I searched for the pressure at which the mean nearest-neighbour distance of Si2Ge2SnC (P3m1) is 2.194 Å, give or take 0.006 Å, using PBEsol in Quantum ESPRESSO 7.5. Keep in mind that the calculations can only be done at 0, 5, 10 and 15 GPa.

At 0 GPa, the first result was 2.212 Å. With the current value too high, and given that pressure usually brings the atoms closer together, the sensible next step was 5 GPa. It produced 2.181 Å. Neither of the adjacent settings 0 GPa and 5 GPa gets within the tolerance, although 2.194 Å lies between what they give. The best of them is 5 GPa, with 2.181 Å. By linear interpolation the target would be reached at about 2.9 GPa, which is not one of the available settings.